**Al3Ag (Cmmm): choice of strain along [010] under uniaxial stress for a target volume per atom**

This entry looks for the strain along [010] under uniaxial stress at which Al3Ag (Cmmm) has a volume per atom of 16.628 Å³, within 0.005 Å³. The runs use EAM in LAMMPS 22 Jul 2025. Runs are available only at -0.8, 0, +0.8 and +1.6 %.

The first run, at 0 %, gives 16.655 Å³. The last result was too high. The choice of the next setting follows from the fact that stretching a crystal usually gives it more volume. That setting is −0.8 %. It yields 16.628 Å³. The result meets the target within the tolerance. No further runs are needed.